Here is the question. Which of these 11 crystals of four elements has a density of 4.624 g/cm³, within 0.200 g/cm³? We calculate the density one candidate at a time, with MACE-MPA-0 in MACE. We do know the mean atomic mass of every candidate. The table lists it:

```
candidate    structure  mean atomic mass (u)
Li12I2BrCl9       C2/m                 30.67
In4AsPO10           P1                 45.32
Ba2ZrTaO6       P4/mmm                 64.28
Fe3GeS4O         P-6m2                 42.71
ZnAl4CdO8         C2/m                 29.55
ZrTi2TaSi8        Pmm2                 49.38
Cd2SeSO8            Pm                 38.65
HfNb3Si2Ge2         Pm                 82.33
CoNi2IrSi8        R-3m                 49.43
GaIn3As2N2        Cmm2                 74.01
BaSrHf2O6         Amm2                 67.79
```

Earlier results give us a hint for crystals of four elements. Those with a higher mean atomic mass mostly have a higher density as well. We let this guide the choice.

1. First up is Ba2ZrTaO6, which gives 7.226 g/cm³.
2. Above target. We go to Cd2SeSO8, with its lower mean atomic mass of 38.65 u, and get 4.726 g/cm³.

That result falls inside the tolerance. The search ends here with this crystal, after two runs.